### Matching a target maximum gap near the Fermi level within point defects in crystals that contain niobium

We search 15 point defects in crystals that contain niobium for a maximum gap near the Fermi level of 0.4 eV, within 0.1 eV, with one PBEsol calculation in the unnamed plane-wave code per candidate. From earlier calculations, the candidates have the following distances to the site's neighbours.

| candidate | crystal structure | defect | mean distance to neighbours (Å) |
|---|---|---|---|
| Li3NbS4 | P-43m | 16.7% Ga | 2.6361 |
| NbAlO4 | Pbcn | Hg-doped, cell of 48 atoms | 2.1885 |
| TaNbO5 | Pm | Cl-doped, cell of 28 atoms | 2.4223 |
| Nb2FePtSn2 | I-42d | Tl-doped, cell of 24 atoms | 2.8929 |
| LaNbO4 | I4_1/a | Ge-doped, cell of 48 atoms | 1.7909 |
| K3Ta2NbO9 | P4/mmm | F-doped, cell of 60 atoms | 2.1786 |
| NbCu3S4 | P-43m | 25% Cl | 2.7503 |
| Na2Nb4O11 | C2/m | Cu-doped, cell of 34 atoms | 2.3112 |
| NbTl3S4 | I-43m | 16.7% Hg | 2.8675 |
| LaYNb2O8 | C2 | Ti-doped, cell of 24 atoms | 1.8620 |
| ScNbO4 | P2/c | 25% V | 1.9101 |
| NaLiTaNbO6 | R3 | Pb-doped, cell of 40 atoms | 2.5570 |
| KNbO3 | Amm2 | Zr-doped, cell of 40 atoms | 2.0874 |
| NbInO4 | P2/c | Zn-doped, cell of 24 atoms | 2.1173 |
| Sr2NbAlO6 | Fm-3m | Cl-doped, cell of 40 atoms | 2.2489 |

The choice uses the trend found earlier for point defects in crystals that contain niobium: a larger distance to the site's neighbours mostly comes with a smaller maximum gap near the Fermi level.

NbTl3S4 with 16.7% Hg comes first and gives 0.9 eV.

This is too high, so a crystal with a larger distance to the site's neighbours follows: Tl-doped Nb2FePtSn2 (2.8929 Å), which gives 0.4 eV.

It is thus the crystal sought, identified after two runs.